Our target is a volume per atom of 23.86 Å³ for ZnPbP2 (I-42d), with a tolerance of 0.03 Å³. The quantity to vary is the biaxial strain in the (001) plane. Calculations are done with r2SCAN in the unnamed code. Runs are possible only at the settings 0, +1, +2 and +3 %.

The first run is at +2 %. It gives 24.35 Å³.

The value so far is too high. We know that stretching a crystal usually gives it more volume. This tells us which side to search. The next setting is 0 %, and it gives 23.87 Å³.

This is within the tolerance. The search ends here.